The question was which of 12 crystals that contain molybdenum had a Fermi velocity of 4.660 ×10⁵ m/s, within 0.200 ×10⁵ m/s. We calculated the Fermi velocity one candidate at a time, with AM05 in SIESTA 5.4.2. Before these calculations, the structures were relaxed with PBE. We already had the mean atomic mass of all candidates. Here it is.

```json
[
  {"candidate": "WMo", "structure": "P2_1/m", "mean atomic mass (u)": 139.90},
  {"candidate": "TaMo2", "structure": "Fmmm", "mean atomic mass (u)": 124.28},
  {"candidate": "CrMoCN", "structure": "R3m", "mean atomic mass (u)": 43.49},
  {"candidate": "NbMo", "structure": "Cmmm", "mean atomic mass (u)": 94.43},
  {"candidate": "NbMo2", "structure": "I4/mmm", "mean atomic mass (u)": 94.94},
  {"candidate": "MoN", "structure": "WC type", "mean atomic mass (u)": 54.98},
  {"candidate": "CoNiCuMo", "structure": "I-4m2", "mean atomic mass (u)": 69.28},
  {"candidate": "WMo2", "structure": "I4/mmm", "mean atomic mass (u)": 125.25},
  {"candidate": "W3Mo", "structure": "P2/m", "mean atomic mass (u)": 161.87},
  {"candidate": "NbMoN2", "structure": "P-6m2", "mean atomic mass (u)": 54.22},
  {"candidate": "NiMoSi", "structure": "half-Heusler", "mean atomic mass (u)": 60.91},
  {"candidate": "TiMo2", "structure": "I4/mmm", "mean atomic mass (u)": 79.92}
]
```

The choice followed earlier results for crystals that contain molybdenum. In these, the Fermi velocity was mostly higher where the mean atomic mass was higher.

A first calculation on NiMoSi gave a Fermi velocity of 1.957 ×10⁵ m/s. This was too low. We picked TaMo2, with a higher mean atomic mass of 124.28 u. The result was 7.347 ×10⁵ m/s. Fitting a straight line to the last two results gave a mean atomic mass of about 92.69 u. The next run was on NbMo, with 94.43 u. The value was 7.417 ×10⁵ m/s. Against the rule of thumb, NbMo took us further from the target. Clearly mean atomic mass was not the only factor. The search continued. Since that is too high, we pick a crystal with a lower mean atomic mass, namely CoNiCuMo at 69.28 u. It gives 2.754 ×10⁵ m/s. We drew a straight line through the last two results. It reached the target at a mean atomic mass of about 79.56 u. The closest remaining candidate was TiMo2 (79.92 u). It gave 4.692 ×10⁵ m/s. That result lay within the tolerance. This was the crystal looked for, found after five runs.